We want the thickness of a film with (100) faces at which the mean nearest-neighbour distance of Zn5Se2S3 (C2) reaches 2.301 Å, within 0.003 Å, and we find it with PBEsol calculations in the unnamed plane-wave code. The runs are limited to 4.3, 8.6, 13 and 17.3 Å, and nothing in between.

Running first at 13 Å, we get 2.289 Å. That lands below the target. To see which way to go, we run a second time at 4.3 Å and get 2.238 Å. That step goes the wrong way, so we cross over to 17.3 Å, on the other side, and get 2.302 Å. Close enough: the result sits within the tolerance, so the search ends here.

This table collects the runs described above, in the order we did them.

| thickness (Å) | mean nearest-neighbour distance (Å) |
|---|---|
| 13 | 2.289 |
| 4.3 | 2.238 |
| 17.3 | 2.302 |